We search 11 crystals of space group Imm2 for a minimum direct gap of 1.24 eV, within 0.10 eV, calculating one candidate at a time with PBE in VASP.

The table lists the formation energy of every candidate, taken from earlier calculations.

```
candidate  formation energy (eV/atom)
Na4P3Br3                      −0.7912
BaSrZr2O6                     −3.3102
Sr2ScBiO6                     −2.3902
Cd2PbSe2S                     −0.5270
Zr3Ge3N8                      −0.5863
KLaZr2O6                      −3.2089
Al2BAs2P                      −0.2344
MgCd2Se2S                     −0.8539
Sc3AlInN5                     −1.2358
ScAlBi2O6                     −2.1088
Zn2BeO3                       −1.8119
```

The choice follows a trend seen in earlier results for crystals of space group Imm2. Those with a higher formation energy mostly have a smaller minimum direct gap. We begin the search with Zn2BeO3 and obtain 1.70 eV. That is too high, so we turn to a crystal with a higher formation energy: MgCd2Se2S, with −0.8539 eV/atom. It gives 1.19 eV. After two runs, MgCd2Se2S reaches 1.19 eV and meets the target.